Using PBE in GPAW, I look for the share of P replaced by As at which the lattice parameter a of InP (wurtzite) equals 4.3551 Å, within 0.0080 Å. For this exercise, runs are possible at 0, 25, 50, 75 and 100 % only.

At 0 %, the first result is 4.1989 Å. Because the first setting was already the last one available in its direction, a value that is too low leaves me with one side to search. I pick 50 % and obtain 4.2762 Å.

I keep going the same way, to 100 %, since the last step was right but too short. It yields 4.3583 Å. That is within the tolerance, which ends the search. Between the runs, an interpolation puts the exact value of 4.3551 Å at about 98.1 %.